Matching a wanted maximum zone-centre phonon frequency without LO shift within a set of crystals of four elements

Which of 8 crystals of four elements has a maximum zone-centre phonon frequency without LO shift of 278 cm⁻¹, within 20 cm⁻¹? The maximum zone-centre phonon frequency without LO shift is calculated for one candidate at a time with SevenNet-l3i5 in SevenNet 0.13.0.

The volume per atom of each candidate is known from earlier calculations and is listed below.

| candidate | volume per atom (Å³) |
|---|---|
| AlNiBi2O6 (P4/mmm) | 10.99 |
| SrCaCu2S4 (P4/mmm) | 20.46 |
| HfGe2SnO8 (Cmm2) | 11.20 |
| SrSn2PbO6 (I-42m) | 13.87 |
| Zn6Al3GaO12 (Cm) | 11.07 |
| CoNiSiGe (P2_1/m) | 12.76 |
| ZrTiNb2N4 (P4mm) | 11.01 |
| RbKFe4As4 (Cmmm) | 20.50 |

The selection is guided by a trend seen in earlier results for crystals of four elements: those with a larger volume per atom tend to have a lower maximum zone-centre phonon frequency without LO shift. Calculation begins with Zn6Al3GaO12, which gives 735 cm⁻¹. Being too high, the last result points to a larger volume per atom. SrCaCu2S4, with 20.46 Å³, is calculated next and gives 268 cm⁻¹. This crystal therefore meets the requirement, and the search concludes after two runs.